# The elastic constant C33 of crystals of space group P3m1: a search for a set value

We search among 11 crystals of space group P3m1 for one with an elastic constant C33 of 383.07 GPa. A difference of 6.00 GPa is allowed. Each candidate is calculated in turn with LDA in the unnamed code. Earlier calculations give the volume per atom of each candidate. The table below lists them.

| candidate | volume per atom (Å³) |
|---|---|
| Zn5CdS6 | 19.39 |
| Mg2ZnCdO4 | 12.37 |
| Zn5CdO6 | 11.93 |
| Hg6TeSe3S2 | 27.58 |
| Zn6TeSe3S2 | 21.40 |
| TiSiC2 | 11.31 |
| Zn5CdTe6 | 27.89 |
| LiFeSeS | 17.07 |
| MgZn4CdSe6 | 23.04 |
| Mg6TeSe3S2 | 25.13 |
| CaZnO2 | 13.82 |

Among crystals of space group P3m1, a larger volume per atom mostly goes with a lower elastic constant C33. Earlier results show this. It guides our choice.

The first candidate is Zn5CdS6. Its elastic constant C33 comes out as 158.05 GPa.

This is too low. So we pick a crystal with a smaller volume per atom: TiSiC2, with 11.31 Å³. It gives 379.67 GPa.

The result is close enough to 383.07 GPa, and the search stops here.